# Identifying one of the crystals of space group R3 with a specified band gap

Target for this search: a band gap of 0.721 eV, within 0.040 eV, among 13 crystals of space group R3. The candidates are calculated one by one with optB88-vdW in CP2K. The candidates and their formation energy, as obtained in earlier calculations, are as follows.

| candidate | formation energy (eV/atom) |
|---|---|
| NaLiTaNbS6 | −1.160 |
| BiSbBr6 | −0.980 |
| Zr3SeS5 | −1.788 |
| AgAuTcCl6 | −0.662 |
| Hf3Se5S | −1.520 |
| Li2TaNbS6 | −1.196 |
| CuAgTcCl6 | −0.773 |
| Ti3Te5Se | −0.884 |
| InAgTcCl6 | −0.949 |
| Hf3SeS5 | −1.803 |
| LiAgTcCl6 | −1.085 |
| Hf3Te5Se | −1.062 |
| Na2TaNbS6 | −1.153 |

Earlier results for crystals of space group R3 show that those with a higher formation energy mostly have a smaller band gap. This trend guides the choice of candidates here.

The first calculation, for Hf3Se5S, yielded 0.668 eV.

As the value is too low, the search moved to a lower formation energy, choosing Zr3SeS5 (−1.788 eV/atom). The calculation gave 0.704 eV.

The result matches the target of 0.721 eV, so this is the crystal that was looked for. The search took two runs.